**The minimum optical phonon frequency of FeNi (P4/mmm) as a function of strain along [110] under uniaxial stress, with a search for a target value**

I look for the strain along [110] under uniaxial stress at which the minimum optical phonon frequency of FeNi (P4/mmm) comes to 206.48 cm⁻¹, within 0.40 cm⁻¹, using PBEsol in VASP 6.6.1. Only the settings 0, +0.75, +1.5 and +2.25 % can be calculated here.

Starting at 0 %, I get 212.11 cm⁻¹. At the extreme setting used first, the computed value is too high. The remaining settings lie on a single side, and +1.5 % is taken next. It gives 206.47 cm⁻¹. This is within the tolerance, so I stopped after two runs. Exactly 206.48 cm⁻¹ would correspond to about +1.497 %, interpolated between the runs.